**Finding the biaxial strain in the (001) plane that gives CoSi2 (fluorite) the wanted in-plane stress**

This search concerns CoSi2 (fluorite). We want the biaxial strain in the (001) plane at which its in-plane stress is 2.264 GPa, within 0.200 GPa. All runs use PBEsol in GPAW. You can run the calculation at -1, -0.5, +0.5 and +1 %, but at no other setting.

The first run is at −1 %. It gives −2.343 GPa.

With +0.5 % we get 1.170 GPa. We chose this setting because the last value was too low and more stretching needs more tensile stress.

A linear estimate from the last two runs gives about +0.97 %. The nearest setting available is +1 %. There we get 2.336 GPa.

This is within the tolerance, so the search ends.